Among 12 crystals of space group R3m, one with a longitudinal speed of sound of 3.6 km/s, within 0.1 km/s, was sought by calculating candidates in sequence with UPET 0.3.1 and PET-MAD-S 1.6. I list below the volume per atom of the candidates, as known from earlier calculations.

| candidate | volume per atom (Å³) |
|---|---|
| HfWSiC | 14.0 |
| Hg5Se4S | 29.1 |
| In3Au2Pd | 22.2 |
| Cs3RbLi2In2I12 | 41.2 |
| Al3GaInP5 | 21.5 |
| In7Sb6As | 34.0 |
| Ga3InSb2P2 | 25.9 |
| BaAsH | 26.0 |
| ZnHg4S5 | 24.7 |
| Sn4Te3SeS4 | 28.2 |
| HfNbSiC | 14.7 |
| AlIn4P5 | 24.6 |

Earlier results show a tendency among crystals of space group R3m: a larger volume per atom mostly goes with a lower longitudinal speed of sound. This served as a guide for the choice.

1. I began with Cs3RbLi2In2I12, which gave 2.2 km/s.
2. The value was too low. In7Sb6As has a smaller volume per atom (34.0 Å³) and gave 3.6 km/s.

This crystal is the one that was sought, and the search ended after two runs.